The question is at which thickness of a film with (100) faces the mean nearest-neighbour distance of KMgSb (P4/nmm) reaches 3.127 Å, within 0.005 Å. Calculations with PET-OMat-S in UPET are used to answer it. Only the settings 4.8, 9.7, 14.5 and 19.4 Å were available for the calculations.

Starting at 9.7 Å, the calculation yielded 3.076 Å. As the value is too low and the direction is not yet known, a second point was calculated at 19.4 Å. The result was 3.124 Å. The target is thus met within the tolerance, and the search concludes.